Search for the thickness of a film with (001) faces that brings the mean nearest-neighbour distance of MgS (rock salt) to 2.5274 Å, within 0.0005 Å. The values are calculated with PET-OMAD-S+D3(BJ) in UPET. The set of possible settings is fixed. It consists of 5.2, 7.8, 10.4 and 12.9 Å.

A first calculation at 10.4 Å yields 2.5258 Å.

This is too low. One run does not show the direction. A second run at 5.2 Å gives 2.5149 Å.

The last step went the wrong way. The next run is at 12.9 Å, on the other side. It gives 2.5271 Å.

The target was 2.5274 Å. This result is within the tolerance, so the search ends.